The search covers 14 point defects in crystals that contain oxygen for a change in volume per atom of 13.0 % ± 0.4 %. Each candidate is calculated separately with PBEsol in VASP 6.6.1. The table lists the distance to the site's neighbours of every candidate, taken from earlier calculations.

\begin{tabular}{lrrr}
\hline
candidate & crystal structure & defect & mean distance to neighbours (Å) \\
\hline
MgO & rock salt & Ag-doped, cell of 32 atoms & 2.23 \\
SiGeN2O & Cm & P-doped, cell of 30 atoms & 2.22 \\
PbTiO3 & P4mm & Cl-doped, cell of 30 atoms & 2.40 \\
MgZnSn4O10 & Amm2 & 10\% N & 2.13 \\
Y2TeO2 & I4/mmm & 25\% Pb & 2.40 \\
Ba2NbFeO6 & Fm-3m & Ta-doped, cell of 40 atoms & 1.99 \\
Li3MnO2F2 & Cmmm & Ni-doped, cell of 32 atoms & 1.88 \\
Sr2HfSnO6 & C2/m & Pb-doped, cell of 40 atoms & 2.14 \\
Ba2ZrTiO6 & P4mm & Hf-doped, cell of 40 atoms & 2.05 \\
Ga4GeO8 & C2/m & Al-doped, cell of 26 atoms & 1.93 \\
LiNbO3 & R-3 & Hf-doped, cell of 40 atoms & 2.07 \\
CaCO3 & R-3c & 25\% Cu & 2.14 \\
CaMoO4 & I4\_1/a & 12.5\% N & 1.83 \\
Ba2TiSnO6 & Fm-3m & 16.7\% P & 2.42 \\
\hline
\end{tabular}

In earlier results for point defects in crystals that contain oxygen, the distance to the site's neighbours and the change in volume per atom mostly rise together. A candidate with a larger distance to the site's neighbours is therefore expected to have a larger change in volume per atom. First run: Al-doped Ga4GeO8, giving −1.4 %. The result is below target. Next is Ba2TiSnO6 with 16.7% P, with a larger distance to the site's neighbours of 2.42 Å, giving 13.2 %. With this result inside the tolerance, this crystal is the answer. The search ends.